PET-MAD-S 1.6 calculations in UPET are used to find the biaxial strain in the (0001) plane at which the maximum zone-centre phonon frequency without LO shift of Al2SbP (R3m) equals 409.25 cm⁻¹ to within 0.60 cm⁻¹. Runs are available at -1.6, -0.8, 0, +0.8 and +1.6 % and at no other settings.

A first calculation at +0.8 % returns 404.88 cm⁻¹. The value lies below the target. One point does not show the direction of change, so we try +1.6 % next and get 402.81 cm⁻¹. From the last two results, a linear estimate places the target at roughly −0.89 %. The run at −0.8 %, the nearest available setting, yields 411.52 cm⁻¹. A straight line through the last two runs reaches the target at about −0.17 %. The nearest available setting is 0 %, which gives 409.02 cm⁻¹. This is within the tolerance, so the search is complete.

Below is a summary of all runs described in this section, in the order in which they were carried out.

| strain (%) | max. phonon at Γ, no LO shift (cm⁻¹) |
|---|---|
| 0.8 | 404.88 |
| 1.6 | 402.81 |
| −0.8 | 411.52 |
| 0 | 409.02 |